### Selection of a crystal with a target band gap from crystals that contain nitrogen

Which of 9 crystals that contain nitrogen has a band gap of 2.54 eV, within 0.20 eV? The candidates are calculated one by one with PBE0 in the unnamed plane-wave code. The crystal structures used here had previously been relaxed with PBE. The following table gives the mean atomic mass of every candidate, which is known in advance.

| candidate | structure | mean atomic mass (u) |
|---|---|---|
| BN | zinc blende | 12 |
| Sc3BN4 | R-3m | 25 |
| ScAlN2 | R-3m | 25 |
| Si5GeN8 | Pm | 23 |
| Sc2Si3N4O3 | P-42_1m | 23 |
| Sc3AlN4 | P4/mmm | 27 |
| HfGeN2 | R-3m | 70 |
| ZrSi2N4 | Pm | 29 |
| Y2Si3N4O3 | P-42_1m | 31 |

Within crystals that contain nitrogen, earlier results show a smaller band gap mostly accompanying a higher mean atomic mass, which guides the selection.

The first crystal calculated is BN, with the result 6.54 eV. This is too high, so a crystal with a higher mean atomic mass is taken next: Y2Si3N4O3, whose mean atomic mass is 31 u. It gives 4.80 eV. As the value exceeds the target, the next candidate is chosen with a higher mean atomic mass. This is HfGeN2 (70 u), which yields 1.37 eV. After three runs, no crystal satisfying the criterion has been found. The results obtained and the rule that directed the search indicate a mean atomic mass in the range from 31 u to 70 u for the wanted crystal. No candidate that has not yet been tried lies in this range. The nearest value recorded is 1.37 eV, for HfGeN2.